## Selecting a crystal by energy above the bulk among sheets that contain lead

The aim is to find, among 13 sheets that contain lead, one with an energy above the bulk of 0.452 J/m², within 0.010 J/m². Candidates are calculated one at a time with PBE+D3(BJ) in VASP. For the candidates, earlier calculations provide the mean nearest-neighbour distance listed here.

| candidate | form | mean nearest-neighbour distance (Å) |
|---|---|---|
| SnPb3O4 | 2 layers | 2.22 |
| CdPbTe2 | 2 layers | 2.90 |
| HfPbPN | single layer | 2.40 |
| SiPbAs2 | 3 layers | 2.46 |
| MnPbI2Cl2 | single layer | 2.75 |
| HgPbTeSe | single layer | 2.81 |
| PbI2 | 2 layers | 3.24 |
| MgPb3I8 | 2 layers | 3.10 |
| SiPbN2 | single layer | 1.89 |
| SnPb3I8 | 2 layers | 3.22 |
| TaPbPCl | single layer | 2.54 |
| MgPbO2 | single layer | 2.10 |
| SnPbI6 | single layer | 2.95 |

In earlier results for sheets that contain lead, crystals with a larger mean nearest-neighbour distance mostly show a lower energy above the bulk, and the candidates are chosen accordingly. CdPbTe2 is the first candidate. Its energy above the bulk is 0.339 J/m². Too low. Next comes SiPbAs2, whose mean nearest-neighbour distance is smaller at 2.46 Å, and it gives 0.280 J/m². The result for SiPbAs2 moved away from the target, against the rule of thumb, so mean nearest-neighbour distance is not all that counts. The search goes on. Since the result is too low, MgPbO2 is chosen for its smaller mean nearest-neighbour distance (2.10 Å). It gives 0.322 J/m². SiPbN2 follows, as its mean nearest-neighbour distance of 1.89 Å is smaller and the last result was too low. The result is 0.455 J/m². That value lies within the tolerance, and the search among crystals ends here after four runs.